We calculate the density of MgZnTe2 (P-4m2) with PBE in GPAW 26.7.0 at several values of the biaxial strain in the (001) plane, and stop when it reaches 4.460 g/cm³ within 0.005 g/cm³. We restrict the search to 0, +1, +2 and +3 %, since the setup allows runs at these settings only.

We start at 0 % and get 4.500 g/cm³. The result so far is too high. Since stretching a crystal usually lowers its density, the search moves to +2 %, which gives 4.429 g/cm³. Drawing a straight line through the last two results, we expect the target at about +1.1 %. The closest setting we can use is +1 %, which gives 4.463 g/cm³. The result matches 4.460 g/cm³ within the tolerance, and the search stops after three runs.